**Locating a desired minimum direct gap among crystals of space group C2/m**

To find which of 9 crystals of space group C2/m has a minimum direct gap of 4.137 eV within 0.070 eV, I calculated the candidates one by one using VASP 6.6.1 at the PBEsol+U level. For all candidates the mean atomic mass is known beforehand, as shown here.

| candidate | mean atomic mass (u) |
|---|---|
| Mg5ZnO6 | 23.57 |
| NaCuO2 | 29.63 |
| AlInCu2O4 | 41.61 |
| LiCuO2 | 25.62 |
| CdCu2SnO4 | 52.78 |
| MgAs2O6 | 30.02 |
| ScAlCu2O4 | 32.88 |
| MgV2O6 | 24.69 |
| AlGaCu2O4 | 35.97 |

In earlier results for crystals of space group C2/m, those with a higher mean atomic mass mostly had a smaller minimum direct gap. I relied on this when choosing the next candidate.

A first calculation for ScAlCu2O4 gave 2.674 eV.

With the result too low, a lower mean atomic mass was called for, and Mg5ZnO6 (23.57 u) came next, giving 4.168 eV.

This crystal is the one that was sought, and the search ended after two runs.